The aim was to find, among 12 crystals of space group Cm that contain bromine, a crystal with a band gap of 2.43 eV within 0.20 eV. Calculations used PBEsol in GPAW, one candidate after another.

We list below the volume per atom of each candidate. The values come from earlier calculations.

```
candidate      volume per atom (Å³)
Ca4IBr7                      32.960
Sr4IBr7                      37.910
Rb2Ge2I3Br3                  36.989
Mg4IBr7                      26.804
Tl2Cu2Br3Cl3                 24.450
Pb4IBr7                      36.816
Na4Sb3Br3                    33.099
Rb3Ge3I6Br2Cl                36.825
Ca2Si2AsP2Br3                25.733
Tl2Ge2I3Br3                  37.255
CsAuBr2Cl                    31.843
Ca2Si2As2PBr3                26.183
```

Earlier results for crystals of space group Cm that contain bromine show that those with a larger volume per atom mostly have a larger band gap. We used this to guide the choice.

We began with Sr4IBr7, which gives 3.97 eV. The value is too high. The next candidate, Na4Sb3Br3, has a smaller volume per atom of 33.099 Å³ and gives 0.00 eV. A straight line through the last two results points to a volume per atom near 36.044 Å³. The nearest candidate left is Pb4IBr7 (36.816 Å³), and it gives 2.29 eV. Its value matches 2.43 eV within the tolerance, so this crystal is the one we looked for.